**Finding the shear strain between [1-100] and [0001] at which Ag (P6_3/mmc) reaches a target mean nearest-neighbour distance**

At what shear strain between [1-100] and [0001] does Ag (P6_3/mmc) reach a mean nearest-neighbour distance of 2.8735 Å, within 0.0020 Å? Calculations with PBE in SIESTA can answer that, as follows. Runs can be set up at 0, +2.25, +4.5 and +6.75 %, but not at any setting other than these.

The first run, at 0 %, gives 2.9133 Å.

At an end of the range, the first value was too high. There is nothing further out to try, so the search steps inward to +2.25 %, where the value is 2.9107 Å.

That moved in the right direction but not far enough. Going further, to +6.75 %, gives 2.8741 Å.

That falls within the tolerance around the target, which ends the search.